There are 13 candidates, all of them sheets that contain tellurium. We want one with an energy above the bulk of 0.67 J/m², accurate to 0.02 J/m². The calculations use PBE+D3(BJ), run in GPAW.

For each candidate, the layer spacing is known from earlier work. We list them here.

```
candidate,form,layer spacing (Å)
Bi5SbTe8Se,2 layers,10.09
Cu2TeS,2 layers,5.55
BeSiTeC,3 layers,6.27
PtTeS,3 layers,5.43
NbWTe4,4 layers,6.59
BiSb5Te6Se3,2 layers,9.87
Ga3Te2Se,2 layers,7.29
ZnPbTe2,2 layers,8.40
ZrTeSe,5 layers,6.35
VTe2,2 layers,6.49
Mo5Te3Se7,2 layers,6.57
Hf3Te2Se3S,2 layers,6.37
Ga2Te2ICl,3 layers,7.74
```

Among sheets that contain tellurium, a larger layer spacing mostly goes with a lower energy above the bulk. This is known from earlier results. It helps us choose the next candidate. The first candidate is Ga2Te2ICl. Its energy above the bulk comes out as 0.26 J/m². We are below the target. We therefore move to a smaller layer spacing. The candidate Cu2TeS has 5.55 Å and gives 0.90 J/m². The linear estimate gives a layer spacing of 6.34 Å. The best match left is ZrTeSe, at 6.35 Å. The calculation gives 0.52 J/m². We draw a straight line through the last two results. It reaches the target near a layer spacing of 6.03 Å. The closest candidate left is BeSiTeC (6.27 Å), which gives 0.65 J/m². The result agrees with the target 0.67 J/m² within the tolerance. The search ends with this crystal after four runs.